Determination of the thickness of a film with (100) faces at which TaAs2 (C2/m) attains a prescribed surface energy

Calculations with PBEsol, performed with VASP 6.6.1, are used to establish at which thickness of a film with (100) faces the surface energy of TaAs2 (C2/m) comes to 1.70 J/m² within 0.02 J/m². The settings open to calculation are restricted to 4.1, 8.1, 12.2 and 16.2 Å.

A value of 1.30 J/m² results from the first run, at 4.1 Å.
The first run was made at the outermost setting available, and the value it gave lies below the target. Only settings on one side therefore remain, and the next run is made at 8.1 Å, which gives 1.70 J/m².
The deviation from the target of 1.70 J/m² is within the tolerance, so the search stops here, after two runs in all.